At which pressure does InPd2 (Pnma) reach a volume per atom of 16.36 Å³, within 0.04 Å³? We determine this by PBEsol calculations with the unnamed plane-wave code. No settings other than -2, -1, 0, 0.3, 0.7, 1.5, 3, 5, 7.5 and 10 GPa can be used for a run.

We begin with 0 GPa, which yields 16.17 Å³. Known from physics: pressure lowers the volume per atom. With the current value too low, the search moves to -2 GPa and obtains 16.38 Å³. The target is reached within the tolerance after two runs, and the search is complete. For reference, interpolation between the runs gives about -1.810 GPa for exactly 16.36 Å³.